## Search over biaxial strain in the (001) plane for a target in-plane stress in GeSnSeS (P2_1/m)

The task is to find the biaxial strain in the (001) plane at which the in-plane stress of GeSnSeS (P2_1/m) reaches 1.262 GPa, within 0.100 GPa, using rev-vdW-DF2 calculations in CP2K. The available settings were limited to -2, -1, +1 and +2 %.

The search begins at +1 %, with a result of 0.824 GPa. With the value too low, the choice of the next setting follows from the fact that more stretching needs more tensile stress. It is +2 %, with a result of 1.533 GPa. None of the settings meets the tolerance. The results for +1 % and +2 %, which are neighbours, lie on either side of 1.262 GPa. Closest is +2 % with 1.533 GPa, and linear interpolation between the two places the target near +1.6 %.